## Search over number of layers for a target minimum direct gap in GaInSe2 (P-3m1)

The aim here is to find the number of layers at which the minimum direct gap of GaInSe2 (P-3m1) reaches 0.743 eV within 0.040 eV, using PBE+D3(BJ) calculations in GPAW. Runs are available at 1, 2, 3 and 4 layers and at no other settings, which means the setting in question can only be one of these.

A first calculation at 1 layer yields 1.651 eV. The first run sat at one end of the available settings, and its value came out too high. That left settings on one side only, so the search moved to 3 layers, which gave 0.913 eV.

The change went the right way but fell short, and a run further along, at 4 layers, yields 0.753 eV. This satisfies the tolerance, and the search is complete.